**Progress on adjusting biaxial strain in the (11-20) plane to bring the mean nearest-neighbour distance of CuScO2 (R-3m) to a target value**

The question for CuScO2 (R-3m) is at which biaxial strain in the (11-20) plane its mean nearest-neighbour distance reaches 1.941 Å, within 0.003 Å. We answer it with rigid-ion Morse calculations in LAMMPS 22 Jul 2025. We can run the calculation at 0, +1.5, +3 and +4.5 %, but not at settings between these values.

The search begins at 0 %, with a result of 1.918 Å. Our current value was too low. Physics helps here: stretching a crystal usually moves its atoms apart. That fixes the side of the next setting, +1.5 %, and the run there gave 1.939 Å. This result is inside the tolerance, so the search is complete.